Out of 14 crystals that contain tungsten, one is sought whose maximum zone-centre phonon frequency without LO shift equals 327 cm⁻¹ within 30 cm⁻¹. The maximum zone-centre phonon frequency without LO shift is computed candidate by candidate with PET-OMAD-S in UPET. The table below lists the candidates together with their mean atomic mass, which is already known.

```
candidate    structure  mean atomic mass (u)
VWCN               R3m                    65
W3MoO12             Cm                    52
WMo               Cmmm                   140
ZrWH2O6            R-3                    37
TiW          CsCl type                   116
TaW3CN3             Cm                    98
Nb3Al2W3           R32                   111
CaHf2W2S6       P4/mmm                    87
V2W        cubic Laves                    95
ZrTi2W3N6         P3m1                    69
HfWO5               Pm                    63
WMo2N3              Cm                    70
TiCuIrW           P4mm                   122
Hf3WO8           P-4m2                    71
```

In crystals that contain tungsten, the maximum zone-centre phonon frequency without LO shift and the mean atomic mass have mostly varied in opposite directions in earlier results. The search relies on this tendency when choosing candidates.

The first candidate is TiW. Its maximum zone-centre phonon frequency without LO shift comes out as 262 cm⁻¹. Too low a value calls for a lower mean atomic mass. The candidate Nb3Al2W3, with 111 u, is calculated next and gives 313 cm⁻¹. This crystal is therefore the one sought, and the search ends.